Finding the biaxial strain in the (100) plane at which ZrHfTi2Si2Ge2 (Pm) reaches a target mean nearest-neighbour distance

For ZrHfTi2Si2Ge2 (Pm), we look for the biaxial strain in the (100) plane that brings the mean nearest-neighbour distance to 2.541 Å, within 0.003 Å. The runs are done with MACE-MPA-0 in MACE. Runs can only be done at -3, -2, -1 and 0 %. Nothing in between is available.

At -2 %, the first calculation yields 2.535 Å. The value so far is too low. Since stretching a crystal usually moves its atoms apart, the next run moves to -1 %, which gives 2.549 Å. The target lies between the results for -2 % and -1 %, two neighbouring settings, but neither result is within the tolerance. The closest is -2 %, with 2.535 Å. A straight line between the two results reaches 2.541 Å at about -1.6 %.